At which biaxial strain in the (0001) plane does the mean nearest-neighbour distance of SrMg2As2 (P-3m1) reach 2.7592 Å, within 0.0030 Å? Calculations with PBE in VASP 6.6.1 are used to answer this question. Within this study, a crystal can be computed at -3, -2, -1 and 0 % only.

The first run, at -3 %, gives 2.7399 Å. It is well established that stretching a crystal usually moves its atoms apart. As the current result was too low, the setting -2 % was the sensible next choice, and it returned 2.7592 Å. The value is acceptably close to 2.7592 Å, and no further runs are required.